To find where the lattice parameter c of Al3Ga2InP6 (Cm) comes to 6.782 Å, within 0.060 Å, we vary the share of P replaced by N and calculate each setting with SCAN in VASP. Only the settings 0, 16.7, 66.7, 83.3 and 100 % are available for calculation.

A first calculation at 100 % yields 5.527 Å. No setting lies past the first one, and that first run gives a value that is too low. The search therefore turns to the remaining side and tries 83.3 %, which produces 5.740 Å. Drawing a straight line through the two latest points puts the target near 2 %. At 0 %, the nearest setting we can use, the value is 6.770 Å. This result lies close enough to the target of 6.782 Å, and the search ends after three runs.